Ag2Au (C2/c): the share of Ag replaced by Pt needed for a target density of states near the Fermi level

The aim is the share of Ag replaced by Pt at which the density of states near the Fermi level of Ag2Au (C2/c) comes to 0.25 states/eV per atom, within 0.02 states/eV per atom. The runs use PBEsol in the unnamed code. Only the settings 0, 25, 50, 75 and 100 % can be computed.

Starting at 100 %, the value is 1.18 states/eV per atom.
The opening run, at an extreme setting, gave too high a value. That leaves settings on a single side. Next is 75 %, with a result of 0.80 states/eV per atom.
A straight line through the last two runs reaches the target at about 39 %. The nearest available setting, 50 %, gives 0.49 states/eV per atom.
By a linear estimate the target lies at about 31 %. The run at 25 %, the nearest setting, gives 0.31 states/eV per atom.
The step helped but did not reach the target. A run further on, at 0 %, yields 0.26 states/eV per atom.
The value falls within the tolerance, and no further runs are needed.